### Share of Te replaced by S and the volume per atom of WMo3Te8 (Pm)

For WMo3Te8 (Pm), we look for the share of Te replaced by S at which the volume per atom equals 23.82 Å³ within a tolerance of 0.30 Å³. The answer is found by running LDA calculations in SIESTA at several settings. Runs can be carried out at 0, 12.5, 87.5 and 100 % and at no other settings.

At 100 %, the starting point, the calculation yields 17.11 Å³.

The search began at one end of the settings, where the result turned out too low. Only one direction was left open after that, and the following run, at 12.5 %, gave 23.83 Å³.

This is within the tolerance of the target, so the search ended here after two runs.

Between the runs, exactly 23.82 Å³ would correspond to about 12.6 %, as estimated by interpolation.